This section finds the biaxial strain in the (001) plane at which Bi3AsO7 (P-1) has a density of 8.209 g/cm³, within 0.010 g/cm³. The runs use PBE in VASP. Runs are available only at -1, -0.5, 0, +0.5 and +1 %.

The search starts at 0 %. This gives 8.324 g/cm³. The result so far is too high. Since stretching a crystal usually lowers its density, the next setting is +0.5 %. It gives 8.267 g/cm³.

A straight line through the last two runs reaches the target at about +1.01 %. The nearest setting available is +1 %. It gives 8.207 g/cm³. This lies close enough to the target of 8.209 g/cm³. The search stops after three runs.